**Setting the mean nearest-neighbour distance of Fe2Co3Ni3 (Pmmm) by varying the biaxial strain in the (001) plane**

The aim is the biaxial strain in the (001) plane at which Fe2Co3Ni3 (Pmmm) has a mean nearest-neighbour distance of 2.421 Å, to within 0.001 Å. Calculations use SevenNet-0 in SevenNet. The choice is limited to 0, +1.5, +3 and +4.5 %, since calculations are possible at these settings and at no others.

The first run, at 0 %, gives 2.440 Å. The opening run, at the extreme setting, gave a value above the target. That leaves settings on a single side, and +3 % came next, with a result of 2.428 Å. By a straight line through the last two runs, the target lies at about +4.8 %. Taking the nearest setting, +4.5 %, the result is 2.421 Å. Since the result is within the tolerance, the search ends.

All runs are collected in the following table in the order they were carried out.

\begin{tabular}{lr}
\hline
strain (\%) & mean nearest-neighbour distance (Å) \\
\hline
0 & 2.440 \\
3 & 2.428 \\
4.5 & 2.421 \\
\hline
\end{tabular}